Search among 8 point defects in crystals that contain molybdenum for a defect formation energy of 0.4 eV, tolerance 0.1 eV. Each candidate run separately with PBE in Quantum ESPRESSO 7.5. Known from earlier runs: the maximum shift of a host atom of each candidate. See the table.

| candidate | crystal structure | defect | max. shift of a host atom (Å) |
|---|---|---|---|
| TiNb2Mo2N5 | P3m1 | Nb vacancy (site 2 of 2), cell of 39 atoms | 0.089 |
| MoSi2C3 | P3m1 | Si vacancy (site 2 of 2), cell of 23 atoms | 0.255 |
| TaMoN2 | Pmm2 | Mo vacancy, cell of 31 atoms | 0.085 |
| MoC | WC type | B interstitial, cell of 37 atoms | 0.061 |
| W2MoSi6 | C222 | W vacancy, cell of 35 atoms | 0.129 |
| RuMo | WC type | Ru-on-Mo antisite, cell of 36 atoms | 0.022 |
| Ru6WMo | P-6m2 | W-on-Ru antisite (site 2 of 2), cell of 24 atoms | 0.113 |
| Mo3B2 | P4/mbm | B interstitial, cell of 31 atoms | 0.378 |

Among point defects in crystals that contain molybdenum, earlier results link a larger maximum shift of a host atom to a higher defect formation energy in most cases. The choice follows this.

Began with the W vacancy in W2MoSi6, which gives 2.2 eV. The value is too high. With a smaller maximum shift of a host atom of 0.022 Å, the Ru-on-Mo antisite in RuMo is next and gives -0.3 eV. Linear estimate for maximum shift of a host atom: 0.052 Å. The B interstitial in MoC is closest among those left, with 0.061 Å. Value 0.4 eV. So this crystal meets the target of 0.4 eV. Search finished after three runs.